Calculations with BLYP in VASP are used to find a biaxial strain in the (110) plane for TiSiC2 (P-4m2). At that setting, the strain normal to the plane should equal 2.239 % within 0.200 %. Only the settings -2, -1, +1 and +2 % can be computed. Values between them are not available.

The first setting is -1 %. It gives 1.156 %. So far the result is too low. It is known that a crystal that is stretched in a plane usually gets thinner across it. The search therefore moves to -2 %. The value there is 2.271 %. This lies within the tolerance of the target, so the search ends. By interpolation, the setting for exactly 2.239 % is about -1.97 %.